The task is to find the pressure at which the density of Si5Ge2Sn (P3m1) reaches 3.806 g/cm³, within 0.010 g/cm³. Calculations with GFN1-xTB in tblite 0.8.0 answer it. Only 0, 2, 4 and 6 GPa can be used. Other settings are not available for runs.

First run: at 0 GPa, the value is 3.568 g/cm³. The value so far is too low. It is known that pressure raises the density. The next setting is therefore 4 GPa. It gives 3.737 g/cm³.

A linear estimate from the last two runs points to about 5.6 GPa. The closest setting that can be used is 6 GPa. The result there is 3.810 g/cm³. This is within the tolerance. The search ends.